## Search among films with (10-10) faces for a target surface energy

The surface energy of 10 films with (10-10) faces is calculated one by one with SevenNet-l3i5 in SevenNet until one comes to 0.33 J/m² within 0.05 J/m².

Earlier calculations provide the mean nearest-neighbour distance for all candidates, as shown here.

\begin{tabular}{lrrr}
\hline
candidate & crystal structure & film & mean nearest-neighbour distance (Å) \\
\hline
Nb2CN(10-10) & P-3m1 & 7.8 Å & 2.17 \\
Ti2O(10-10) & CdI2 type & 15.5 Å & 2.10 \\
NiRu(10-10) & R-3m & 3.8 Å & 2.47 \\
VMoN2(10-10) & P-3m1 & 7.2 Å & 2.07 \\
FeGe(10-10) & P6/mmm & 7.1 Å & 2.43 \\
Hf2TaC3(10-10) & P-3m1 & 5.6 Å & 2.13 \\
HfTi2N3(10-10) & P-3m1 & 10.6 Å & 2.06 \\
Cu5Pt(10-10) & P-3m1 & 9.1 Å & 2.50 \\
Li5Bi(10-10) & R32 & 7.6 Å & 2.84 \\
Cu(10-10) & hcp & 10.9 Å & 2.52 \\
\hline
\end{tabular}

In earlier results for films with (10-10) faces, those whose mean nearest-neighbour distance is larger mostly have a lower surface energy. The selection follows this rule, restricted to films with (10-10) faces.

1. First candidate: Ti2O(10-10), giving 1.50 J/m².
2. This is too high, so a crystal with a larger mean nearest-neighbour distance is next: NiRu(10-10), with 2.47 Å. It gives 1.88 J/m².
3. With NiRu(10-10), the result moved the wrong way despite its mean nearest-neighbour distance. Other factors play a part, and the search goes on. The next candidate, Li5Bi(10-10), has a larger mean nearest-neighbour distance of 2.84 Å and gives 0.34 J/m².

This crystal is the one that was looked for. No further candidates are checked.